Search among crystals of space group Amm2 that contain sulfur for a target minimum direct gap

Among 11 crystals of space group Amm2 that contain sulfur, a crystal with a minimum direct gap of 2.66 eV, within 0.20 eV, is sought. Calculations with PBE0@PBE in GPAW 26.7.0 are carried out for one candidate after another. Prior to these calculations, all structures were relaxed with PBEsol. Below, the mean atomic mass, already known for every candidate, is listed.

| candidate | mean atomic mass (u) |
|---|---|
| ZnCdS2O8 | 30.83 |
| MgCdS2O8 | 27.40 |
| CaCdS2O8 | 28.72 |
| Ag5PS4Cl2 | 64.12 |
| Zn3HgSe2S2 | 77.35 |
| KYHf2S6 | 67.73 |
| SrCdS2O8 | 32.68 |
| Zr3HfS8 | 59.05 |
| Li5PS4Cl2 | 22.07 |
| K5PS4Cl2 | 35.47 |
| Li12Au4SO11 | 38.54 |

In the earlier results for crystals of space group Amm2 that contain sulfur, the minimum direct gap was mostly smaller for crystals whose mean atomic mass is higher. This trend guided the order in which candidates were examined.

The search begins with Li12Au4SO11, which gives 3.73 eV. With the result too high, Zr3HfS8 is taken next, as its mean atomic mass of 59.05 u is higher. It gives 2.60 eV. A value of 2.60 eV is obtained for Zr3HfS8, which meets the target after two runs.